The aim was to identify, among 10 crystals that contain carbon, a crystal whose band gap is 2.43 eV to within 0.04 eV, with each candidate calculated in turn by LDA in VASP 6.6.1. The geometries were taken from earlier relaxations performed with HSE06. The following table lists the mean atomic mass, already known, for each of the candidates.

| candidate | structure | mean atomic mass (u) |
|---|---|---|
| GeSiC2 | P-4m2 | 31 |
| Na4P3C4N | Amm2 | 21 |
| Y2C3N6 | C2/m | 27 |
| GeSnC2 | P-4m2 | 54 |
| Si3Ge4SnC8 | Fmm2 | 37 |
| SiGe2SnC4 | I2_12_12_1 | 43 |
| SiGe4Sn3C8 | Fmm2 | 48 |
| CdCN2 | R-3m | 38 |
| Na4P3C4N | Fmm2 | 21 |
| Na4P3C4N | Pmm2 | 21 |

Earlier results for crystals that contain carbon show that those with a higher mean atomic mass mostly have a smaller band gap. This guides the choice among the candidates.

The search starts with GeSnC2, which yields a band gap of 1.27 eV.

Since the result falls short of the target, we moved to a lower mean atomic mass and calculated Na4P3C4N (Fmm2) (21 u), obtaining 2.44 eV.

This crystal is therefore the one that was looked for, and the search ends after two runs.